Task: find which of 11 crystals of two elements has a Debye temperature of 343.2 K within 10.0 K, calculating the Debye temperature with optB86b-vdW in VASP 6.6.1 for one candidate at a time.

Mean nearest-neighbour distance for each candidate, from earlier calculations:

| candidate | structure | mean nearest-neighbour distance (Å) |
|---|---|---|
| CuIr | P4/mmm | 2.6523 |
| Al2Cu | antifluorite | 2.4943 |
| AlPt7 | Fm-3m | 2.7783 |
| ScIr3 | Cu3Au type | 2.7756 |
| InN | rock salt | 2.3396 |
| AlRh7 | Fm-3m | 2.6859 |
| CdSe | zinc blende | 2.6627 |
| ThSn3 | Cu3Au type | 3.3433 |
| HfN | rock salt | 2.2578 |
| AlP | zinc blende | 2.3767 |
| HfGe | rock salt | 2.7086 |

Earlier results for crystals of two elements show that those with a larger mean nearest-neighbour distance mostly have a lower Debye temperature. This guides the choice.

For CdSe, tried first, the Debye temperature comes out at 171.9 K. Below the target, so a smaller mean nearest-neighbour distance is needed: HfN, at 2.2578 Å, gives 503.8 K. A linear estimate places the target near a mean nearest-neighbour distance of 2.4537 Å. Of the remaining candidates, Al2Cu (2.4943 Å) is closest and yields 487.5 K. Too high, hence CuIr, with mean nearest-neighbour distance 2.6523 Å, which is larger. It gives 304.6 K. Result: none found. The results so far and the search rule place the wanted mean nearest-neighbour distance between 2.4943 Å and 2.6523 Å, but no untried candidate lies in that range. Closest: CuIr, with 304.6 K.